# A target band gap among crystals of space group P3m1 that contain nitrogen

We are looking among 10 crystals of space group P3m1 that contain nitrogen for one with a band gap of 5.468 eV, give or take 0.100 eV. Each candidate is calculated separately with PBE0@PBE in GPAW 26.7.0. The atoms sit where a prior PBEsol relaxation put them.

This table gives the known mean atomic mass for every candidate.

```
candidate	mean atomic mass (u)
GaAl3N4	25.8
Ga5InN6	45.6
LaAlInN3	53.8
AlIn3N4	53.4
Al5GaN6	24.1
AlGa4BN6	33.4
AlGaInN3	42.3
AlGa5N6	38.3
Al2GaN3	27.6
Y2GaN3	48.3
```

In earlier results for crystals of space group P3m1 that contain nitrogen, the band gap was mostly smaller where the mean atomic mass was higher. This tells us which candidate to try next.

We start with LaAlInN3: 2.318 eV. The result falls short, so we pick Al2GaN3, whose mean atomic mass is lower at 27.6 u. We get 4.971 eV. Too low. We move to a lower mean atomic mass and take Al5GaN6, with 24.1 u, which gives 5.487 eV. So this crystal is the one we were looking for.